Si5Ge3 (Cm): adjusting biaxial strain in the (100) plane to reach a required mean nearest-neighbour distance

We seek the biaxial strain in the (100) plane for which the calculated mean nearest-neighbour distance of Si5Ge3 (Cm) equals 2.384 Å within 0.003 Å. All runs use r2SCAN in VASP 6.6.1. Runs can be carried out at -1.5, 0, +1.5 and +3 %, and at no other setting.

Starting at +1.5 %, the calculation gives 2.378 Å. The current value is too low, and stretching a crystal usually moves its atoms apart. Accordingly, +3 % is chosen next. It gives 2.394 Å. No setting meets the target. The target of 2.384 Å lies between the results for +1.5 % and +3 %, which are neighbouring settings, but neither result is within the tolerance. The closest is +1.5 %, with 2.378 Å. A straight line between the two results reaches 2.384 Å at about +2.1 %.